The aim is to set the biaxial strain in the (0001) plane so that InAlSb2 (R3m) reaches an in-plane stress of 0.95 GPa, to within 0.20 GPa. Calculations with rev-vdW-DF2 in CP2K are used for this. We can only run the calculations at -2, -1, +1 and +2 %.

A first calculation at +2 % gives 1.68 GPa. The current value is too high. It is known that more stretching needs more tensile stress. This points towards +1 %, which gives 0.87 GPa. This meets the target of 0.95 GPa. We stop here. To hit 0.95 GPa exactly, one would need about +1.10 %, by interpolation between the runs.